**Matching a desired energy above the bulk within sheets that contain bismuth**

Among 15 sheets that contain bismuth, we seek one with an energy above the bulk of 0.324 J/m² to within 0.010 J/m², calculating the energy above the bulk with PET-OMat-S+D3(BJ) in UPET for one candidate at a time. For each candidate, the layer spacing is already available from earlier calculations and is reported below.

```
candidate        form  layer spacing (Å)
Bi2Se3       2 layers              9.542
Sc2BiSbTe6   2 layers             10.069
YBi2SbS6     2 layers              9.111
Bi3SbTe5Se   2 layers             10.087
BiSb5Te9     2 layers             10.120
LaBiS2O      2 layers             13.864
BiSbS3       3 layers              9.165
YBiSe2S      2 layers              9.452
Bi5SbTe9     2 layers             10.186
Bi4TeSe5     2 layers              9.701
Bi2I5Br      4 layers              6.894
BiSb3Te5Se   3 layers              9.910
Bi2S2O       2 layers             13.826
Bi4Te5Se     2 layers             10.069
BiSb5Te6Se3  2 layers              9.941
```

For sheets that contain bismuth, earlier data suggest that the energy above the bulk is mostly higher where the layer spacing is larger, which is used to direct the search.

The first candidate, Bi3SbTe5Se, gives an energy above the bulk of 0.401 J/m². The result is above the target, so YBi2SbS6, with a smaller layer spacing of 9.111 Å, is calculated next and gives 0.324 J/m². Agreement with 0.324 J/m² is achieved within the tolerance, identifying this crystal as the one sought.